**Screening of crystals with the fluorite structure by density**

Search over 11 crystals with the fluorite structure. Target density: 7.77 g/cm³ within 0.40 g/cm³. Each candidate is a separate r2SCAN+rVV10 calculation in the unnamed code.

Known mean atomic mass of each candidate:

<table>
<tr><th>candidate</th><th>mean atomic mass (u)</th></tr>
<tr><td>NiW2</td><td>142.1</td></tr>
<tr><td>NiO2</td><td>30.2</td></tr>
<tr><td>CaF2</td><td>26.0</td></tr>
<tr><td>WO2</td><td>71.9</td></tr>
<tr><td>CaH2</td><td>14.0</td></tr>
<tr><td>PdSi2</td><td>54.2</td></tr>
<tr><td>ZrO2</td><td>41.1</td></tr>
<tr><td>CaCl2</td><td>37.0</td></tr>
<tr><td>NiCu2</td><td>61.9</td></tr>
<tr><td>CoSi2</td><td>38.4</td></tr>
<tr><td>CuSn2</td><td>100.3</td></tr>
</table>

Among crystals with the fluorite structure, a higher mean atomic mass mostly goes with a higher density. This is known from earlier results. The search uses it to pick candidates.

CaH2 is calculated first. It gives 1.78 g/cm³. The result is below the target. WO2 has a higher mean atomic mass (71.9 u) and is tried next. It gives 12.24 g/cm³. By a straight line through the last two points, the target lies at a mean atomic mass of about 47.2 u. The next pick is ZrO2 (41.1 u), which gives 6.25 g/cm³. The two latest results on a straight line point to a mean atomic mass near 48.9 u. Of the remaining crystals, PdSi2 is closest, with 54.2 u. It gives 5.66 g/cm³. The rule of thumb fails for PdSi2. Other factors besides the mean atomic mass matter. The search continues. Since the value is too low, NiCu2 is tried next for its higher mean atomic mass of 61.9 u. It gives 7.91 g/cm³. The target was 7.77 g/cm³. This crystal meets it. No further candidates are needed.